**Setting the minimum direct gap of GeO2 (rutile) by biaxial strain in the (100) plane**

This memo tracks a search on GeO2 (rutile). The biaxial strain in the (100) plane is varied until the minimum direct gap is 1.42 eV within 0.02 eV. All runs use revPBE+D3(BJ) in Quantum ESPRESSO 7.5. The run grid is fixed at -1, 0, +1 and +2 %. Points between these settings cannot be run.

The first run is at +2 %. It gives 1.30 eV. The first run used a setting at the end of the range. Its result was too low. Only settings on one side remain. The next run uses +1 %. It gives 1.41 eV. That meets the target. +1 % gives 1.41 eV. The search took two runs.